### Finding the pressure that gives W4N3 (I4/mmm) the wanted mean nearest-neighbour distance

For W4N3 (I4/mmm), the mean nearest-neighbour distance should come to 2.1291 Å, within 0.0006 Å, and the task is to find the pressure that does this. Calculations are made with PBE in VASP 6.6.1. Runs are possible only at the following settings: 0, 2, 4 and 8 GPa.

Starting at 0 GPa, the calculation gives 2.1320 Å.

The value so far is too high. Since pressure usually brings the atoms closer together, the next run moves to 4 GPa, which gives 2.1260 Å.

The straight line through the two latest points crosses the target at roughly 1.9 GPa. At 2 GPa, the nearest setting, the value is 2.1290 Å.

This lies within the tolerance of the target, so the search ends here.